Screening of crystals that contain niobium for a target formation energy

Calculations with PET-OMAD-S in UPET 0.3.1 are made, candidate by candidate, to find which of 11 crystals that contain niobium reaches a formation energy of -1.349 eV/atom within 0.060 eV/atom. The table below lists the mean nearest-neighbour distance of each candidate, taken from earlier calculations.

```
candidate,structure,mean nearest-neighbour distance (Å)
ZrNbCN,R3m,2.231
TiNbSi2,Cmmm,2.562
Nb6GaPt,Pm-3,2.635
NbW3,Cu3Au type,2.858
TaNbN2,P-6,2.075
Hf2Nb2MoN5,I4mm,2.167
TaNb2VC4,I-4m2,2.167
HfNb3C4,Pm-3m,2.243
TaNbW2,P4/mmm,2.779
Zr2TiNb3,P-6m2,2.741
TaNbAl6,P4/mmm,2.706
```

Earlier results for crystals that contain niobium show that those with a larger mean nearest-neighbour distance mostly have a higher formation energy. For crystals that contain niobium, this is used to guide the choice.

Calculation of the first candidate, ZrNbCN, yields -1.249 eV/atom. As the last value lies above the target, Hf2Nb2MoN5, with a smaller mean nearest-neighbour distance of 2.167 Å, follows. It yields -1.330 eV/atom. The crystal sought is thereby found, and no further candidates are examined.